Using strain along [010] under uniaxial stress to adjust the band gap of AlInO3 (Cc)

The goal is a band gap of 4.74 eV for AlInO3 (Cc), with a tolerance of 0.01 eV. We vary the strain along [010] under uniaxial stress and calculate each case with GLLB-SC in GPAW 26.7.0. Before these calculations, each structure had been relaxed with PBE. The available settings are limited to -1.5, 0, +1.5 and +3 %. Other settings cannot be computed.

We start at 0 %. The result is 4.83 eV.

We are above the target so far. To learn which way to go, we calculate at −1.5 % as well, which gives 4.86 eV.

That step took us away from the target. We turn around and try +3 %, obtaining 4.74 eV.

That value is near enough to the target, so we stop after three runs.